Which biaxial strain in the (001) plane gives SiC7 (P-43m) a minimum direct gap of 4.54 eV, to within 0.05 eV? This is determined by calculations with GFN1-xTB in tblite 0.8.0. Calculations are limited to 0, +0.8, +1.6 and +2.4 %.

Starting at +2.4 % gives 3.95 eV. Because the first run sat at the edge of the range and its value was too low, the search can only move in one direction. +1.6 % is next and yields 4.17 eV. From the last two runs, a linear estimate gives roughly +0.25 %. The closest setting that can be used is 0 %. It yields 4.64 eV. The target lies between the results at 0 % and +1.6 %, so the next run is at +0.8 %. It gives 4.40 eV. Between the neighbouring settings 0 % and +0.8 % the result passes through 4.54 eV, yet neither is within tolerance. The nearer of the two is 0 %, giving 4.64 eV. The linear estimate for the target is about +0.33 %.

The following table gives all runs in the order in which they were carried out.

```
strain (%)  minimum direct gap (eV)
2.4                            3.95
1.6                            4.17
0                              4.64
0.8                            4.40
```